# Determination of the share of N replaced by As that sets the lattice parameter c of Al2Ga3InN6 (Cm)

For Al2Ga3InN6 (Cm), the share of N replaced by As is varied until the lattice parameter c equals 6.26 Å within 0.06 Å. Each run uses WC in SIESTA 5.4.2. For this search, runs are limited to 0, 33.3, 66.7, 83.3 and 100 %.

At 33.3 %, the first calculation yields 5.82 Å. The value is too low. With a single run the direction is unknown, so a second run follows at 0 %, giving 5.25 Å. A straight line through the last two runs reaches the target at about 59 %. The nearest available setting is 66.7 %, which gives 6.27 Å. The result matches 6.26 Å within the tolerance. The search ends here.